# Using biaxial strain in the (0001) plane to adjust the density of Ti2AlC (P6_3/mmc)

Our task is to find the biaxial strain in the (0001) plane that brings the density of Ti2AlC (P6_3/mmc) to 4.340 g/cm³, within 0.010 g/cm³. Each trial is a calculation with LDA, run in Quantum ESPRESSO 7.5. Only a fixed set of settings can be run: -2, -1, 0, +1 and +2 %.

We start at 0 %. The result is 4.211 g/cm³. Here the result is too low. Since stretching a crystal usually lowers its density, we can tell where to look rather than guess. The next run uses −2 %, and it yields 4.343 g/cm³. We are now within the tolerance, and the search is complete.